# Searching crystals of three elements for a target maximum zone-centre phonon frequency without LO shift

This part of the data set looks for a crystal among 12 crystals of three elements whose maximum zone-centre phonon frequency without LO shift is 301.76 cm⁻¹, to within 10.00 cm⁻¹. Candidates are calculated one after the other with PBE in GPAW. For each candidate, the mean nearest-neighbour distance is already available from earlier calculations and is collected in the table that follows.

<table>
<tr><th>candidate</th><th>structure</th><th>mean nearest-neighbour distance (Å)</th></tr>
<tr><td>GaCo2As</td><td>P2_1</td><td>2.348</td></tr>
<tr><td>TaCo2Rh</td><td>P4/mmm</td><td>2.635</td></tr>
<tr><td>LiGa2Ag</td><td>Heusler</td><td>2.790</td></tr>
<tr><td>NiPdBi2</td><td>P-3m1</td><td>2.761</td></tr>
<tr><td>Al4As3P</td><td>Pmm2</td><td>2.438</td></tr>
<tr><td>LiMgBi</td><td>half-Heusler</td><td>2.842</td></tr>
<tr><td>Ba4TeSe3</td><td>Pm-3m</td><td>3.395</td></tr>
<tr><td>PdPtSi</td><td>half-Heusler</td><td>2.486</td></tr>
<tr><td>Zn2TeSe</td><td>P3m1</td><td>2.533</td></tr>
<tr><td>Ag3I2Br</td><td>P-3m1</td><td>3.016</td></tr>
<tr><td>MgSiN2</td><td>R3m</td><td>1.798</td></tr>
<tr><td>TiBrCl</td><td>P4/nmm</td><td>2.790</td></tr>
</table>

In earlier results for crystals of three elements, a lower maximum zone-centre phonon frequency without LO shift mostly appears together with a larger mean nearest-neighbour distance, and the search used this relation to decide which candidates to calculate.

For NiPdBi2, the first crystal tried, the result is 185.45 cm⁻¹. The result is too low. A crystal with a smaller mean nearest-neighbour distance is chosen next, namely Zn2TeSe, with 2.533 Å, and the calculation gives 198.42 cm⁻¹. The value falls short, so GaCo2As is calculated next, as its mean nearest-neighbour distance of 2.348 Å is smaller. This gives 300.04 cm⁻¹. This crystal is therefore the one the search was looking for, found after three runs.